The task is to find the biaxial strain in the (001) plane at which ZrO2 (I4_1/amd) has a minimum direct gap of 3.8 eV, to within 0.1 eV. Each run uses PBE in GPAW. Runs can only be done at -1.5, 0, +1.5 and +3 %. Nothing in between is available.

The search begins at 0 %, with a result of 4.1 eV. Too high so far, and one run alone gives no direction. At -1.5 %, the second run yields 4.3 eV. Since the last step led away from the target, we go to the other side, to +3 %, and obtain 3.8 eV. This lies within the tolerance, and the search ends.